Here 10 crystals that contain oxygen are checked one at a time for a minimum direct gap of 4.079 eV, to within 0.200 eV, using HSE06+D3(BJ) in VASP. The geometries used here had been relaxed with PBE first.

The table below gives the mean atomic mass of each candidate, which is known beforehand.

| candidate | structure | mean atomic mass (u) |
|---|---|---|
| Si3GeO8 | Cmmm | 23.74 |
| MgSn5O6 | Cm | 59.49 |
| ZnCdSn2O6 | R3 | 51.12 |
| SiO2 | I-42d | 20.03 |
| LaAlO3 | R-3c | 42.78 |
| MgO | rock salt | 20.15 |
| SiO2 | P3_121 | 20.03 |
| CsLi3O2 | P-3m1 | 30.95 |
| GeO2 | rutile | 34.88 |
| Zn2CdO3 | P3m1 | 48.53 |

Among crystals that contain oxygen, a higher mean atomic mass has mostly gone with a smaller minimum direct gap in earlier results. That guides the choice here.

The search opens with Si3GeO8, whose minimum direct gap is 5.587 eV.

Since the result is too high, we turn to GeO2, which has a higher mean atomic mass (34.88 u). It gives 3.063 eV.

By a linear estimate, the target needs a mean atomic mass of about 30.40 u. Among the remaining crystals, CsLi3O2 is closest at 30.95 u. Its result is 3.379 eV.

The window for the mean atomic mass is 23.74 u to 30.95 u, based on the results so far and the rule guiding the search. Checked against the untried candidates, it comes up empty. The nearest value we found was 3.379 eV, for CsLi3O2. The search ends without a match.